## Searching among crystals of space group Cm for a target maximum zone-centre phonon frequency without LO shift

Which of these 12 crystals of space group Cm has a maximum zone-centre phonon frequency without LO shift of 270.46 cm⁻¹, give or take 20.00 cm⁻¹? We work through them one by one with PET-OMat-S runs in UPET.

The candidates with their known mean atomic mass:

| candidate | mean atomic mass (u) |
|---|---|
| Nb3W4 | 144.87 |
| Al2In3SbAs4 | 81.99 |
| Sc2AlGaN4 | 30.33 |
| Al2GaP2N | 33.27 |
| Al5Ga3As5N3 | 47.54 |
| Si2GeSnC2 | 45.26 |
| B5P4N | 19.20 |
| Co3Rh2Ir | 95.81 |
| LaLuTa2S8 | 77.69 |
| AlCoNi | 48.20 |
| Ga3Sn | 81.97 |
| MgZnCd2Se4 | 78.80 |

The choice is guided by earlier results for crystals of space group Cm, where a higher mean atomic mass mostly came with a lower maximum zone-centre phonon frequency without LO shift.

LaLuTa2S8 goes first and gives 449.07 cm⁻¹. Since the value exceeds the target, the next candidate is Co3Rh2Ir, whose mean atomic mass is higher at 95.81 u. Its result is 258.83 cm⁻¹. That settles it: this is the crystal we were looking for.